Target longitudinal speed of sound search across crystals that contain platinum

We search 10 crystals that contain platinum for one with a longitudinal speed of sound of 3.59 km/s, give or take 0.08 km/s, running MACE-MPA-0 in MACE for one candidate at a time. Earlier calculations supply the volume per atom of the candidates. They appear in the following table.

| candidate | structure | volume per atom (Å³) |
|---|---|---|
| MnCoNi9Pt | P4mm | 11.562 |
| Pt6SiGe2 | P-6 | 15.488 |
| CoPtGe2 | Pmn2_1 | 15.019 |
| Ti2Co3PtIr2 | C2/m | 13.500 |
| Al4NiPt | I422 | 15.208 |
| SrPdPt4 | P-6m2 | 19.079 |
| PdPt3Se8 | R-3 | 20.021 |
| Mn2FeCu4Pt | Pmm2 | 13.107 |
| Pt4SiGe3 | I4mm | 15.761 |
| YPtSn2 | P4/mmm | 22.284 |

Among crystals that contain platinum, a larger volume per atom mostly goes with a lower longitudinal speed of sound, according to earlier results. The search uses this to pick candidates.

The calculation for Al4NiPt, our first pick, gives 5.59 km/s. Since the value is too high, we try YPtSn2, which has a larger volume per atom (22.284 Å³). Result: 3.60 km/s. This crystal fits 3.59 km/s, so the search closes after two runs.